# Determination of the biaxial strain in the (0001) plane that yields a prescribed mean nearest-neighbour distance in BiSe (P-3m1)

The biaxial strain in the (0001) plane at which the mean nearest-neighbour distance of BiSe (P-3m1) reaches 2.9386 Å, within 0.0010 Å, is sought here by calculations with PBE+D3(BJ) in CP2K. The settings considered here are restricted to -1.6, -0.8, 0, +0.8 and +1.6 %.

The search is begun at 0 %, where 2.9448 Å is found.

It is known that stretching a crystal usually moves its atoms apart. With the current value too high, the calculation was therefore repeated at −0.8 %, which yielded 2.9381 Å.

The result is therefore sufficiently close to the target of 2.9386 Å, and no further runs were needed.

An exact value of 2.9386 Å would correspond, by interpolation between the runs, to roughly −0.740 %.